The aim was to find the thickness of a film with (100) faces at which NbS2 (rutile) attained a work function of 5.503 eV within 0.004 eV. Calculations were performed with PBEsol in GPAW. Only the settings 6, 9, 12 and 15 Å were available for the calculations.

The search began at 6 Å, which gave 5.094 eV. Since the opening run at an outermost setting fell short of the target, the search continued on the one remaining side, with 9 Å, which yielded 5.488 eV.

The previous step moved toward the target without reaching it. A run further along, at 15 Å, yielded 5.515 eV. Since the target fell between the values obtained at 9 Å and 15 Å, an intermediate run at 12 Å followed and yielded 5.505 eV. With this value within the tolerance, the search ended.